To find which of 16 crystals that contain gallium has a Young's modulus of 133.06 GPa, within 6.00 GPa, we run MACE-MPA-0 calculations in MACE on one candidate at a time. From earlier calculations we already know the volume per atom for each candidate:

```json
[
  {"candidate": "La2ZnGaNi8 (P-6m2)", "volume per atom (Å³)": 15.0},
  {"candidate": "NbGaP (P-62m)", "volume per atom (Å³)": 15.7},
  {"candidate": "GaNi3 (Cu3Au type)", "volume per atom (Å³)": 11.5},
  {"candidate": "Ga4SbAsP2 (R3m)", "volume per atom (Å³)": 23.6},
  {"candidate": "GaB5Sb2As4 (Cm)", "volume per atom (Å³)": 16.8},
  {"candidate": "Al3Ga2InN6 (P31m)", "volume per atom (Å³)": 11.8},
  {"candidate": "ScAlGa2O6 (P-6m2)", "volume per atom (Å³)": 10.9},
  {"candidate": "GaInAu2O4 (C2/m)", "volume per atom (Å³)": 14.0},
  {"candidate": "Ga3Fe3N4Cl4 (Imm2)", "volume per atom (Å³)": 15.2},
  {"candidate": "GaRu2P (P2_1)", "volume per atom (Å³)": 13.8},
  {"candidate": "AlGa2InSb3P (Pm)", "volume per atom (Å³)": 28.9},
  {"candidate": "Al4Ga (I4/mmm)", "volume per atom (Å³)": 16.7},
  {"candidate": "GaIn4As5 (R3m)", "volume per atom (Å³)": 28.6},
  {"candidate": "Y3ScGaInN6 (Cm)", "volume per atom (Å³)": 13.1},
  {"candidate": "AlGa6As3P4 (R3m)", "volume per atom (Å³)": 22.0},
  {"candidate": "YSc3Ga3In2As9 (P31m)", "volume per atom (Å³)": 21.4}
]
```

Earlier results for crystals that contain gallium show that those with a larger volume per atom mostly have a lower Young's modulus. We use this to guide the choice.

First comes GaB5Sb2As4: 122.28 GPa. The result is below the target, so we move to a smaller volume per atom. The crystal Ga3Fe3N4Cl4, at 15.2 Å³, gives 58.91 GPa. The result for Ga3Fe3N4Cl4 moved away from the target, against the rule of thumb, so volume per atom is not all that counts. We continue the search. Since the value is too low, the next candidate has a smaller volume per atom: ScAlGa2O6 with 10.9 Å³, giving 153.17 GPa. A linear estimate from the last two results points to a volume per atom near 11.8 Å³. The closest remaining candidate is Al3Ga2InN6, at 11.8 Å³, which gives 245.04 GPa. This is a step in the wrong direction: Al3Ga2InN6 breaks the rule of thumb. More than volume per atom matters here, and we keep looking. To come down, we choose La2ZnGaNi8, whose volume per atom is larger, at 15.0 Å³. Its result is 134.14 GPa. That matches 133.06 GPa closely enough, and we have found our crystal.